Target density in crystals of two elements

We search 13 crystals of two elements for a density of 7.198 g/cm³, within 0.400 g/cm³. One candidate is calculated at a time, with optPBE-vdW in VASP 6.6.1. Each candidate's mean atomic mass is already known. It is listed below.

```
candidate        mean atomic mass (u)
MnGa2 (P4/mmm)                  64.79
NbN (NiAs type)                 53.46
CO2 (P4_2/mnm)                  14.67
Te2C (P4_2/mnm)                 89.07
Ge3Sn (P-4m2)                   84.15
ZrN (rock salt)                 52.62
VN (rock salt)                  32.47
Al3Ni2 (P-3m1)                  39.67
NiGe (P6/mmm)                   65.66
CoGe (C2/m)                     65.78
PbO (rock salt)                111.60
Ta2N (P-31m)                   125.30
TiAu2 (I4/mmm)                 147.27
```

The choice follows a trend seen in earlier results for crystals of two elements. When the mean atomic mass is higher, the density is mostly higher too.

1. Candidate 1 is MnGa2, with a result of 6.632 g/cm³.
2. The result is below the target. Next is CoGe, whose mean atomic mass is higher, at 65.78 u. It gives 8.064 g/cm³.
3. The result is above the target. Next is NiGe, whose mean atomic mass is lower, at 65.66 u. It gives 7.455 g/cm³.

The search is complete. This is the crystal it was looking for.